## Matching a chosen minimum direct gap within a set of crystals that contain silicon

Which of these 16 crystals that contain silicon reaches a minimum direct gap of 5.1 eV, to within 0.2 eV? To find out, we run LAK calculations in VASP 6.6.1, one crystal after another. Before these calculations, the crystal structures had been relaxed with PBEsol.

To guide the choice, here is the known mean atomic mass of each candidate.

| candidate | mean atomic mass (u) |
|---|---|
| Si7Ge (R3m) | 33.65 |
| SiGeO4 (F-43m) | 27.45 |
| ZrSi4C5 (R3m) | 26.36 |
| Hf2TiSiO8 (I-4m2) | 46.74 |
| Si5Sn (I-4m2) | 43.19 |
| TiSiO4 (C2) | 23.32 |
| SiGeO4 (I4_1md) | 27.45 |
| HfSiGe2 (R3m) | 87.96 |
| Si2Ge (P-3m1) | 42.93 |
| Zr2HfSiO8 (P2/m) | 43.08 |
| Si5Ge5PbC (Cm) | 60.23 |
| SiGe2 (P3m1) | 57.78 |
| Si5GeN8 (Pm) | 23.22 |
| Hf3Si3N8 (R3) | 52.27 |
| Si3Ge (R3m) | 39.22 |
| Si4Ge3Sn (Pm) | 56.12 |

Among crystals that contain silicon, a higher mean atomic mass has mostly gone with a smaller minimum direct gap in earlier results, and the search uses this to choose candidates.

The first candidate is Si4Ge3Sn, and its minimum direct gap comes out at 0.7 eV. The result is below the target. Next is Si5GeN8, whose mean atomic mass is lower at 23.22 u, and it comes out at 5.2 eV. This crystal meets the target within the tolerance. The search took two runs in total.